For CrMoB8 (C2/m), the strain along [010] under uniaxial stress is varied until the uniaxial stress lies within 0.7 GPa of -3.8 GPa. The uniaxial stress at each setting is calculated with PBEsol in GPAW. Runs are available only at -1.6, -0.8, +0.8 and +1.6 %.

At +0.8 %, the starting point, the result is 3.6 GPa.

The last result is too high. Given that more stretching needs more tensile stress, the search continues with -0.8 %. The result there is -3.7 GPa.

This meets the target of -3.8 GPa within the allowed deviation. No further runs are needed.